This search covers 10 crystals of three elements. The goal is a longitudinal speed of sound of 3.492 km/s, within 0.100 km/s. Candidates are calculated one at a time with PET-OMat-S in UPET 0.3.1.

Each candidate comes with a known mean atomic mass. Here are the values.

| candidate | mean atomic mass (u) |
|---|---|
| In2NiSn (P4/mmm) | 102 |
| Ta3SiGe5 (C2) | 104 |
| TiNiSi (P-62m) | 45 |
| SrCuO2 (P4/mmm) | 46 |
| FePdPt2 (Pmmm) | 138 |
| TaNbSb2 (Cm) | 129 |
| MnAlCo2 (P4_2/mmc) | 50 |
| Sc2GaN3 (I4/mmm) | 34 |
| TmNiAs (half-Heusler) | 101 |
| Nb2Cr3Mo (R-3m) | 73 |

We know something about crystals of three elements from earlier results. When their mean atomic mass rises, their longitudinal speed of sound mostly falls. So a candidate with a higher mean atomic mass likely has a lower longitudinal speed of sound.

We start with TiNiSi. The result is 7.062 km/s.

The result is above the target. The next candidate should have a higher mean atomic mass. We take TaNbSb2, whose mean atomic mass is 129 u. It gives 4.617 km/s.

The last result is too high. We therefore try FePdPt2, whose mean atomic mass of 138 u is higher. This gives 3.494 km/s.

The tolerance is met. We have found the crystal we were looking for.